Among 9 crystals that contain vanadium, we look for a formation energy of −0.527 eV/atom within 0.030 eV/atom. Candidates are run one after another, with SevenNet-l3i5 in SevenNet. We already have the volume per atom of every candidate from earlier calculations. The table shows them.

| candidate | volume per atom (Å³) |
|---|---|
| VMoN2 (P-6m2) | 9.3 |
| VSn3Se2S6 (C2) | 24.3 |
| V4CrN5 (I4/m) | 8.8 |
| HfNb2V2N5 (I4mm) | 10.5 |
| Nb3VCN3 (P3m1) | 10.7 |
| Zr2Ti2VN5 (Imm2) | 10.6 |
| HfVN2 (P-6m2) | 10.3 |
| TaVSiC (R3m) | 12.6 |
| VSiC2 (P6_3mc) | 10.8 |

In crystals that contain vanadium, a higher formation energy mostly goes with a larger volume per atom, according to earlier results. This guides the search. For VSn3Se2S6, the first candidate, the formation energy is −0.443 eV/atom. This is too high, so we pick a crystal with a smaller volume per atom: TaVSiC, at 12.6 Å³. It gives −0.532 eV/atom. The result meets the target of −0.527 eV/atom, so this is our crystal.